## Determination of the pressure giving a set mean nearest-neighbour distance for NiRu3 (Immm)

Task: find the pressure at which NiRu3 (Immm) has a mean nearest-neighbour distance of 2.438 Å (tolerance 0.001 Å). Method: vdW-DF-cx, in SIESTA. Restriction: the setting is limited to 0, 1.5, 3 and 4.5 GPa.

At 3 GPa, the first run gives 2.441 Å.

Result so far: too high. Known relation: pressure usually brings the atoms closer together. Next setting accordingly: 4.5 GPa. Value: 2.438 Å. The target is 2.438 Å, and this result is within the tolerance. Total: two runs.